Searching among crystals that contain tin for a chosen density

We want to find, among 12 crystals that contain tin, one whose density is 6.884 g/cm³ to within 0.200 g/cm³. Each candidate is calculated in turn with PBE in VASP.

The following table gives the known mean atomic mass for every candidate.

| candidate | structure | mean atomic mass (u) |
|---|---|---|
| ZrSn3O8 | Fmm2 | 48 |
| Si4Ge3Sn | P-43m | 56 |
| TlSn3N | Pm-3m | 115 |
| InAg2Sn | P-6m2 | 112 |
| In2CuSnO6 | P-6m2 | 51 |
| Ca2SnPCl3 | P4/mmm | 48 |
| Mo3GeSnC3 | P3m1 | 64 |
| Si4Ge2SnC3 | Cm | 41 |
| CsSnPbBr5 | Fmmm | 107 |
| ZrSnSe4 | Imma | 88 |
| Fe6SnAs | P-6m2 | 66 |
| GeSn2Se3 | P-3m1 | 91 |

The choice is guided by a trend seen in earlier results for crystals that contain tin: a higher mean atomic mass mostly comes with a higher density.

Starting with Fe6SnAs, we obtain 8.272 g/cm³.

The result is too high. Following the rule of thumb, we pick ZrSn3O8, which has a lower mean atomic mass of 48 u, and obtain 2.583 g/cm³.

From a linear estimate based on the last two candidates, a mean atomic mass of about 62 u should meet the target. The nearest remaining crystal is Mo3GeSnC3, with 64 u, and its result is 6.781 g/cm³.

It matches the target of 6.884 g/cm³, and the search stops with this crystal.